**A search among point defects in crystals that contain gallium for a given change in volume per atom**

Among 12 point defects in crystals that contain gallium, one with a change in volume per atom of 1.08 %, within 0.08 %, is sought. Calculations with LDA in GPAW are run one candidate at a time.

The table below shows the distance to the site's neighbours for each candidate. The values come from earlier calculations.

```
candidate	crystal structure	defect	mean distance to neighbours (Å)
AlGaInAs3	Pmm2	Sn-doped, cell of 24 atoms	2.6236
AlGa2AsP2	P3m1	S-doped, cell of 24 atoms	2.4381
AlGaIn4As6	P3m1	Si-doped, cell of 36 atoms	2.3913
Al3GaP4	Cc	6.25% C	2.0180
GaAlSb2	P-4m2	In-doped, cell of 32 atoms	2.7577
AlGaSbAs	P3m1	Te-doped, −2% biaxial strain in the (0001) plane, cell of 36 atoms	2.6471
GaN	zinc blende	O-doped, cell of 32 atoms	2.0227
AlGa4Sb5	R3m	Sn-doped, cell of 30 atoms	2.5890
Ga2AsP	P-4m2	6.25% Si, +1% biaxial strain in the (001) plane	2.3373
GaAlAs2	Cm	25% Si	2.4049
Al4GaAs5	Imm2	20% Ge	2.4676
GaInSbAs	P3m1	Ge-doped, cell of 36 atoms	2.5211
```

Among point defects in crystals that contain gallium, a larger distance to the site's neighbours mostly goes with a larger change in volume per atom. This follows from earlier results and guides the search. Ge-doped GaInSbAs is the first candidate. It gives -0.36 %. This is too low, so the next candidate has a larger distance to the site's neighbours: In-doped GaAlSb2, with 2.7577 Å. It gives 1.11 %. This crystal is the one we looked for. The search ends here.